Biaxial strain in the (0001) plane and the band gap of Sb2TeSeS (R3m): locating a target value

Find the biaxial strain in the (0001) plane for which the band gap of Sb2TeSeS (R3m) equals 0.33 eV, within 0.01 eV. The calculations use LDA and run in FLEUR. Structure relaxation was done earlier, with PBE+D3(BJ). Only the following settings can be computed: -0.75, 0, +0.75 and +1.5 %.

The first run is at 0 %. It gives 0.49 eV. The value exceeds the target. A second point is needed to see the trend. At -0.75 % we get 0.56 eV. Fit a straight line to the last two points. The target falls at about +1.71 %. So the next run is at +1.5 %. It gives 0.33 eV. The result lies within the tolerance. We are done after three runs.